Setting the maximum zone-centre phonon frequency without LO shift of GaInCu2O4 (P-3m1) by biaxial strain in the (0001) plane

At which biaxial strain in the (0001) plane does the maximum zone-centre phonon frequency without LO shift of GaInCu2O4 (P-3m1) come to 695.4 cm⁻¹, within 0.8 cm⁻¹? Calculations with PBE in VASP answer this. Only the settings -2.4, -1.2, 0, +1.2 and +2.4 % can be run.

At 0 %, the first result is 691.7 cm⁻¹.

Since the result falls short of the target and a single point gives no direction, a probe at +1.2 % follows. It returns 687.9 cm⁻¹.

A straight line through the last two runs reaches the target at about -1.2 %. The nearest available setting is -1.2 %, which gives 695.2 cm⁻¹.

This is within tolerance of the target, and the search ends.